For B2PN (R3m), the biaxial strain in the (0001) plane is changed until the band gap is 1.68 eV, within 0.03 eV. All runs are done with GFN1-xTB in tblite 0.8.0. Only the values -2, -1, 0, +1 and +2 % can be sampled in the calculations.

The first run, at 0 %, gives 1.30 eV. This is too low. One run does not show which way to go, so a second run is made at +2 %. It gives 0.97 eV. A straight line through the last two runs reaches the target at about -2.3 %. The nearest available setting is -2 %, which gives 1.66 eV. The value is within the tolerance. No further runs are needed. The search took three runs.